We calculate the defect formation energy of 12 molybdenum vacancies one after another, with SevenNet-0 in SevenNet 0.13.0, until one lands within 0.06 eV of 3.78 eV.

From earlier calculations, the candidates have the following maximum shifts of a host atom:

<table>
<tr><th>candidate</th><th>crystal structure</th><th>defect</th><th>max. shift of a host atom (Å)</th></tr>
<tr><td>PtIrMo6</td><td>Pm-3</td><td>Mo vacancy, cell of 31 atoms</td><td>0.14</td></tr>
<tr><td>La2TiMoN4</td><td>P-6m2</td><td>Mo vacancy, cell of 31 atoms</td><td>0.24</td></tr>
<tr><td>NbW3Mo3</td><td>R3m</td><td>Mo vacancy (next to 3 Mo, 3 Nb and 2 W), cell of 27 atoms</td><td>0.16</td></tr>
<tr><td>Ta2Mo2CN3</td><td>P3m1</td><td>Mo vacancy (next to 6 N), cell of 31 atoms</td><td>0.32</td></tr>
<tr><td>Al2WMo5</td><td>P-4m2</td><td>Mo vacancy (site 1 of 2), cell of 31 atoms</td><td>0.05</td></tr>
<tr><td>MoN</td><td>P6_3/mmc</td><td>Mo vacancy (site 2 of 2), cell of 31 atoms</td><td>0.11</td></tr>
<tr><td>Nb3Mo5N8</td><td>Pmm2</td><td>Mo vacancy (site 4 of 4), cell of 31 atoms</td><td>0.22</td></tr>
<tr><td>OsMo3</td><td>Pm-3n</td><td>Mo vacancy, cell of 31 atoms</td><td>0.09</td></tr>
<tr><td>NbMoN2</td><td>P-6m2</td><td>Mo vacancy, cell of 35 atoms</td><td>0.17</td></tr>
<tr><td>TaV4Mo</td><td>F-43m</td><td>Mo vacancy, cell of 23 atoms</td><td>0.02</td></tr>
<tr><td>MoSiGe</td><td>I4mm</td><td>Mo vacancy, cell of 26 atoms</td><td>0.11</td></tr>
<tr><td>WMoN2</td><td>P3m1</td><td>Mo vacancy (site 2 of 2), cell of 31 atoms</td><td>0.19</td></tr>
</table>

For molybdenum vacancies, earlier results link a larger maximum shift of a host atom to a lower defect formation energy in most cases. The search uses this to pick candidates.

1. The search begins with the Mo vacancy in WMoN2, whose defect formation energy is 0.82 eV.
2. That is too low, so the next candidate has a smaller maximum shift of a host atom: the Mo vacancy in TaV4Mo, at 0.02 Å. It gives 3.77 eV.

The value falls within the tolerance, which makes this the crystal the search looks for.